The aim is to find, among 11 crystals that contain selenium, one with a mean nearest-neighbour distance of 2.9536 Å to within 0.0200 Å. I compute the mean nearest-neighbour distance for one candidate at a time using PBEsol in the unnamed plane-wave code.

The mean atomic mass is already known for every candidate and is listed below.

| candidate | structure | mean atomic mass (u) |
|---|---|---|
| MgPb2SeS2 | P-3m1 | 97 |
| MgMnSeS | R3m | 48 |
| Pt4GeSe5 | R-3m | 125 |
| GaAg2BTeSe3 | P1 | 83 |
| Ru2TeSe3 | P2_1 | 94 |
| Ta4SeS3N4 | I4mm | 80 |
| Ba4Co2Cu4SeS3O4 | Amm2 | 64 |
| Cd6Hg2Se5S3 | R3m | 98 |
| CuAg2Se2C3SN3 | Cm | 46 |
| Zn4Te2SeS | P3m1 | 78 |
| SnPbSe2 | Pmm2 | 121 |

Since earlier results for crystals that contain selenium mostly pair a higher mean atomic mass with a larger mean nearest-neighbour distance, I use the mean atomic mass to pick which candidate to try. For the first candidate, Zn4Te2SeS, the calculation gives 2.4572 Å. The result falls short of the target. I therefore choose SnPbSe2, whose mean atomic mass is higher at 121 u, and obtain 2.9646 Å. SnPbSe2 meets the target with 2.9646 Å, reached after two runs.